Selecting from crystals of four elements by minimum direct gap

The task is to find, among 9 crystals of four elements, one whose minimum direct gap is 2.037 eV within 0.100 eV. Calculations use PBEsol in Quantum ESPRESSO, one crystal at a time.

The table lists the volume per atom of every candidate, taken from earlier calculations.

| candidate | structure | volume per atom (Å³) |
|---|---|---|
| TaNb3Ga4O16 | C2 | 10.605 |
| Na2LiAlF6 | Fm-3m | 10.642 |
| ZrTi2Si3O12 | P1 | 16.304 |
| Ca4BiSbO | I4mm | 25.357 |
| CsRbNiF6 | F-43m | 18.053 |
| ScHf2TaO8 | I-4 | 10.787 |
| Y2ScAlO6 | P-6m2 | 12.511 |
| SrCaHf2O6 | Fm-3m | 13.539 |
| AlGa2SbP2 | Cm | 22.737 |

Guide for crystals of four elements, from earlier results: a larger volume per atom mostly comes with a smaller minimum direct gap.

The search starts with AlGa2SbP2, which gives 0.809 eV. The result falls short, so the search moves to a smaller volume per atom: CsRbNiF6 (18.053 Å³) yields 1.846 eV. The last two results, on a straight line, call for a volume per atom near 17.190 Å³. ZrTi2Si3O12 comes closest with 16.304 Å³ and gives 4.191 eV. No match found. The expected volume per atom runs from 16.304 Å³ to 18.053 Å³, based on the results so far and the search rule. No untried candidate lies in this interval. The nearest result was that of CsRbNiF6, at 1.846 eV.